For GaIn2Cu3Se6 (P-4m2), the biaxial strain in the (001) plane was sought at which the in-plane stress equalled -0.53 GPa to within 0.05 GPa. The in-plane stress was calculated with SevenNet-0 using SevenNet. Runs were possible only at the following settings: -1, -0.5, +0.5 and +1 %.

At -0.5 %, the initial calculation yielded -0.27 GPa.
The current value was too high, and because more stretching needs more tensile stress, the search turned to the side this implied. At -1 % the result was -0.55 GPa.
The value was within the tolerance, so the search concluded after two runs.